For Li4GeO4 (Cmcm), the share of O replaced by S is sought at which the lattice parameter c equals 6.15 Å within 0.04 Å. The search uses SevenNet-0+D3(BJ) as implemented in SevenNet. The set of permitted settings is limited to 0, 12.5, 50 and 75 %, and any run must use one of these.

The search begins at 0 %, where the value is 6.05 Å. The first run was made at one end of the range of settings, and its value came out too low. Only settings on one side of it therefore remain, so 12.5 % was run next, giving 6.15 Å. With this the target of 6.15 Å is met to within tolerance, and no further runs are needed.